**Finding the share of V replaced by Hf at which VCo (CsCl type) reaches a target mean nearest-neighbour distance**

At which share of V replaced by Hf does the mean nearest-neighbour distance of VCo (CsCl type) reach 2.6376 Å, within 0.0100 Å? We answer this with PET-OMat-S calculations in UPET 0.3.1. Only a fixed set of settings can be used. These are 0, 25, 50, 75 and 100 %.

We start at 25 %. The result is 2.5748 Å. Too low. With only one point, the direction is unclear. A run at 50 % gives 2.6344 Å. This is close enough to 2.6376 Å. The search ends after two runs.